The task is to find the biaxial strain in the (0001) plane that gives AlGaIn2N4 (P3m1) a density of 6.071 g/cm³. The result may differ from the target by 0.008 g/cm³. Each run uses PET-MAD-S 1.6 in UPET 0.3.1. Calculations are available only at -1, -0.5, 0, +0.5 and +1 %.

The first run is at -1 %. It gives 6.110 g/cm³. At this point the value is too high. The relevant fact is that stretching a crystal usually lowers its density. This points to -0.5 % as the next setting. The run gives 6.067 g/cm³. This value is close enough to 6.071 g/cm³. The search ends after two runs. An interpolation between the runs puts exactly 6.071 g/cm³ at about -0.547 %.